This work finds, by GFN1-xTB calculations with tblite 0.8.0, the biaxial strain in the (001) plane for which the volume per atom of ZrSi4GeN8 (I-4) equals 11.16 Å³ to within 0.01 Å³. The accessible settings are limited to -1.6, -0.8, 0, +0.8 and +1.6 %.

We start at 0 % and obtain 11.22 Å³.

Physical reasoning sets the next step: stretching a crystal usually gives it more volume. As the value is too high, the search continues at -1.6 % and obtains 11.12 Å³.

From a straight line through the two latest results, the target lies near -0.96 %. We use -0.8 %, the closest setting, and obtain 11.17 Å³.

This lies within the tolerance of the target, so the search ends after three runs.